At which biaxial strain in the (010) plane does SiO2 (C2/c) reach a band gap of 7.275 eV, within 0.010 eV? Runs with HSE06 in VASP 6.6.1 answer this. The crystal structures used here had been relaxed with PBE. We can compute at -1.6, -0.8, 0, +0.8 and +1.6 %, and at no setting in between.

Run 1: 0 %, result 7.330 eV. Above target. One run does not show which way to go, so -1.6 % is tried next: 7.440 eV. Straight-line estimate: +0.80 %. Next run at +0.8 %, the nearest available, returns 7.274 eV. The target is met within tolerance after three runs. No further runs.

The table below lists every run from this entry in order of execution.

| strain (%) | band gap (eV) |
|---|---|
| 0 | 7.330 |
| -1.6 | 7.440 |
| 0.8 | 7.274 |